At what pressure does ScGaSi2O7 (C2) reach a band gap of 4.771 eV, within 0.020 eV? Calculations with MS2 in VASP 6.6.1 can answer that, as follows. Before these calculations, the structures had been relaxed with a different method, PBEsol. Only the following settings can be run: 0, 5, 10 and 15 GPa.

The first run, at 0 GPa, gives 4.574 eV. At an end of the range, the first value was too low. There is nothing further out to try, so the search steps inward to 5 GPa, where the value is 4.779 eV. This result is close enough to 4.771 eV, and the search ends after two runs.